Sought: the strain along [010] under uniaxial stress at which the transverse strain of Ni3PdSi4 (Pm) reaches 0.6 %, within 0.1 %. This is answered by calculations with PBEsol in SIESTA. Runs are restricted to the settings -2.4, -1.2, +1.2 and +2.4 %.

First, +2.4 % is tried, giving -1.1 %. So far the result is too low. It is known that a crystal that is stretched in one direction usually shrinks across it. The next setting was therefore +1.2 %, which gave -0.5 %.

A straight line through the last two runs reaches the target at about -1.0 %. The nearest available setting, -1.2 %, gives 0.6 %. This is within the tolerance of the target, and the search ends.